**Finding the biaxial strain in the (001) plane that sets the minimum direct gap of GeSnO2 (P4/nmm)**

For GeSnO2 (P4/nmm), the biaxial strain in the (001) plane is changed until the minimum direct gap is 1.95 eV, within 0.01 eV. All runs are done with LDA (VWN) in FLEUR. All structures come from an earlier relaxation with rev-vdW-DF2. Only the values -0.8, 0, +0.8 and +1.6 % can be sampled in the calculations.

The starting point is 0 %. It gives 1.91 eV.

The value is too low. With one run, the direction is not yet known. A second run at -0.8 % gives 1.95 eV. This result lies close enough to the target of 1.95 eV. The search stops after two runs.